The goal is to find which of 10 crystals that contain lead has a maximum zone-centre phonon frequency without LO shift of 850 cm⁻¹, within 30 cm⁻¹. The maximum zone-centre phonon frequency without LO shift is calculated with PET-OMat-S in UPET 0.3.1, one candidate at a time. For each candidate, the bulk modulus is already known from earlier work. The table shows these values.

```
candidate          bulk modulus (GPa)
Pb2TeS (P4/mmm)                 46.78
Si6PbC7 (I-4m2)                185.19
FePb2 (rutile)                  74.70
NiPb2 (Pnnm)                    49.36
Ge5Sn2Pb3 (I-4m2)               40.50
Si5PbC6 (P31m)                 182.99
CaMnPb2 (I4/mmm)                32.57
Pb7Te6Se (C2/m)                 36.59
GePb3C2 (Cm)                    58.06
Na6WPbO8 (P2)                   60.94
```

Among crystals that contain lead, a higher bulk modulus mostly goes with a higher maximum zone-centre phonon frequency without LO shift. This is known from earlier results. It helps us choose the next candidate.

The first crystal to be calculated is FePb2. It gives 231 cm⁻¹. The value lies below the target. A crystal with a higher bulk modulus is therefore next. This is Si6PbC7, at 185.19 GPa. The result is 869 cm⁻¹. This crystal meets the target. No further candidates need to be checked.